Using LDA in CP2K, I calculate the density of 13 crystals that contain sulfur one at a time until one gives 5.533 g/cm³ within 0.100 g/cm³.

The table gives the known mean atomic mass of each candidate.

```
candidate  structure  mean atomic mass (u)
Zn2CdS3         Imm2                  56.6
Hg4TeS3        P-43m                 128.3
Cd2HgS3         Imm2                  86.9
ZnSnPb3S5       I4mm                  96.6
Mg3SeS2        I-4m2                  36.0
Ga4Se3S         P3m1                  68.5
MoSeS         P6_3mc                  69.0
CdHgS2          P3m1                  94.3
Cd3TeS2       Cmc2_1                  88.2
Cd5Se4S          R3m                  91.0
HgSO4         Pmn2_1                  49.4
MgHg2Te2S       Imm2                 118.8
Se3S           Im-3m                  67.2
```

Among crystals that contain sulfur, those with a higher mean atomic mass have mostly shown a higher density in earlier results. I relied on this when selecting candidates.

Starting with MoSeS, I obtain a density of 6.292 g/cm³. Since the value is above the target, I choose Zn2CdS3, whose mean atomic mass is lower at 56.6 u. Its result is 4.597 g/cm³. A linear estimate from the last two results points to a mean atomic mass near 63.4 u. The closest remaining candidate is Se3S, at 67.2 u, which gives 5.550 g/cm³. This is the crystal I was looking for.